Search for an electron affinity target among sheets that contain platinum

The task is to find, among 13 sheets that contain platinum, one with an electron affinity within 0.040 eV of 4.916 eV. Each candidate requires a separate PBE+D3(BJ) calculation in VASP. Earlier calculations give the following values of mean nearest-neighbour distance for the candidates.

\begin{tabular}{lrr}
\hline
candidate & form & mean nearest-neighbour distance (Å) \\
\hline
PtSnSe2S2 & single layer & 2.480 \\
Pt3SnSe6S2 & single layer & 2.480 \\
NiPtO4 & 2 layers & 1.927 \\
Zr2PtSnS8 & 2 layers & 2.466 \\
Pt4SnSe10 & single layer & 2.529 \\
HfPt3Se8 & 2 layers & 2.535 \\
Pt3Se4S2 & single layer & 2.454 \\
Pt3SnS8 & 2 layers & 2.409 \\
Pt5Se8S2 & single layer & 2.472 \\
PtSn2Se4S2 & single layer & 2.543 \\
PtS2 & 5 layers & 2.390 \\
Pt2Se3S & single layer & 2.458 \\
PtTe2 & parallel, Te over Te & 2.690 \\
\hline
\end{tabular}

In earlier results for sheets that contain platinum, the electron affinity mostly falls as the mean nearest-neighbour distance rises: a larger mean nearest-neighbour distance goes with a smaller electron affinity. The candidates are chosen accordingly. Run 1: PtSn2Se4S2, 4.666 eV. Too low. Next: PtSnSe2S2, with a smaller mean nearest-neighbour distance (2.480 Å). Result: 4.684 eV. The result falls short of the target. The next candidate has a smaller mean nearest-neighbour distance: Pt3SnS8 (2.409 Å), giving 4.873 eV. A linear estimate gives about 2.393 Å for the mean nearest-neighbour distance required. Among the candidates not yet calculated, PtS2 is closest at 2.390 Å. Its result is 4.903 eV. This is the crystal sought. The search is complete after four runs.